# Search among crystals of space group R3m that contain germanium for a prescribed effective hole mass

PBEsol calculations in Quantum ESPRESSO are used to identify, among 10 crystals of space group R3m that contain germanium, a crystal whose effective hole mass equals 0.16 mₑ within 0.03 mₑ. One candidate is calculated at a time. Values of the band gap from earlier calculations are given below for all candidates.

```json
[
  {"candidate": "Ti4NiPt3Ge4", "band gap (eV)": 0.836},
  {"candidate": "Si5Ge9", "band gap (eV)": 0.370},
  {"candidate": "Ge4SnTe4S", "band gap (eV)": 0.379},
  {"candidate": "Zr4NiPt3Ge4", "band gap (eV)": 0.888},
  {"candidate": "Si3Ge2", "band gap (eV)": 0.321},
  {"candidate": "Si6GeC7", "band gap (eV)": 1.428},
  {"candidate": "ZrHfGe2O6", "band gap (eV)": 3.522},
  {"candidate": "Si7Ge", "band gap (eV)": 0.428},
  {"candidate": "Ge2SiN4", "band gap (eV)": 1.900},
  {"candidate": "Si2GeN4", "band gap (eV)": 2.547}
]
```

Earlier results for crystals of space group R3m that contain germanium show that a larger band gap mostly goes with a larger effective hole mass, and this trend is used to guide the choice of candidates. A value of 0.20 mₑ is obtained for Si7Ge, the first candidate. The result lies above the target, and the next candidate is therefore Si3Ge2, whose band gap is smaller at 0.321 eV. A value of 0.15 mₑ is obtained. With this value, the target of 0.16 mₑ is reached, and this crystal was taken as the answer after two runs.